We want to find the share of S replaced by Te at which MoSeS (single layer) has a band gap of 1.12 eV, give or take 0.02 eV. The runs use LDA in GPAW. All structures used here were first relaxed with r2SCAN. Only the settings 0, 25, 50, 75 and 100 % can be computed, and the search is restricted to these values.

A first run at 50 % yields 1.34 eV.

The result lies above the target, but a single run says nothing about the direction. A second run at 25 % gives 1.38 eV.

We reverse direction and run at 75 %, which gives 1.24 eV.

We moved in the right direction, but not far enough. The next run is at 100 %, further on, and gives 1.11 eV.

The run at 100 %, with 1.11 eV, is within tolerance, so 100 % is the answer. In total we needed four runs.

Interpolation between the runs puts exactly 1.12 eV at roughly 98.1 %.